Setting the mean nearest-neighbour distance of SiGe (zinc blende) by biaxial strain in the (001) plane

Using tblite at the GFN1-xTB level, we searched for the biaxial strain in the (001) plane giving SiGe (zinc blende) a mean nearest-neighbour distance of 2.4621 Å, within 0.0009 Å. We can carry out calculations at -0.75, 0, +0.75 and +1.5 %, and at no other settings.

The first run, at +1.5 %, gives 2.4807 Å. At this stage the value is too high. Given that stretching a crystal usually moves its atoms apart, the next setting is +0.75 %, at 2.4743 Å. Drawing a straight line through the last two results suggests about -0.68 %. The nearest setting we can use is -0.75 %, giving 2.4619 Å. That falls within the tolerance, which ends the search after three runs.